This memo describes a search for the biaxial strain in the (0001) plane at which Al2SbAs (R3m) has a density of 3.884 g/cm³, with a tolerance of 0.009 g/cm³. The calculations use PBE in VASP. Calculations are available only at the following settings: -1.5, -0.75, 0, +0.75 and +1.5 %.

At +1.5 %, the initial run gives 3.794 g/cm³. With the result too low, the next setting is chosen on the side indicated by physics: stretching a crystal usually lowers its density. The run at +0.75 % returns 3.837 g/cm³.

A linear estimate from the last two runs places the target near −0.07 %. The run is therefore made at 0 %, the closest available setting, and gives 3.879 g/cm³. This satisfies the tolerance, and the search is concluded.